The minimum direct gap we want: a search through crystals that contain arsenic

The question is which of 12 crystals that contain arsenic has a minimum direct gap of 1.00 eV, within 0.09 eV. I calculate the minimum direct gap with r2SCAN+rVV10 in VASP 6.6.1, one candidate at a time. Before these calculations, PBEsol serves to relax the crystal structures.

I start from the known mean atomic mass of the candidates, listed here.

| candidate | structure | mean atomic mass (u) |
|---|---|---|
| PbSbAsO6 | P-31c | 56 |
| Al6Sb2AsP3 | Pm | 48 |
| SrZnAsF | P4/nmm | 62 |
| LuAsO4 | I4_1/amd | 52 |
| AlInAs2 | R3m | 73 |
| K3Li3AsP | R3m | 31 |
| Ga8SbAs6P | Pmm2 | 73 |
| Ga5As2P3 | Cm | 59 |
| Al4As3P | R3m | 45 |
| ScGaAsP | R3m | 55 |
| Ga4SbAs2P | Pmm2 | 73 |
| Ga3Sb2As | I-4m2 | 88 |

Among crystals that contain arsenic, a higher mean atomic mass mostly goes with a smaller minimum direct gap, according to earlier results. That guides which candidate I try.

For Ga4SbAs2P, the first candidate, the minimum direct gap comes out at 0.70 eV.

The result falls short, so a crystal with a lower mean atomic mass comes next. For SrZnAsF (62 u) I get 1.07 eV.

That is within the tolerance, so this is the crystal the search was for.